Pressure as a handle on the density of ZrHfO4 (P4/mmm)

We look for the pressure that gives ZrHfO4 (P4/mmm) a density of 8.763 g/cm³, within 0.010 g/cm³, using PET-MAD-S 1.6 calculations in UPET. For this exercise, the available settings are limited to 0, 2, 4 and 8 GPa.

We start at 0 GPa and obtain 8.516 g/cm³. So far the result is too low, and it is known that pressure raises the density. The search therefore continues with 4 GPa and obtains 8.645 g/cm³. From a linear estimate based on the last two runs, the target lies near 7.7 GPa. The closest setting we can use is 8 GPa, giving 8.768 g/cm³. Since this is within the tolerance, no further runs are needed. In total the search took three runs.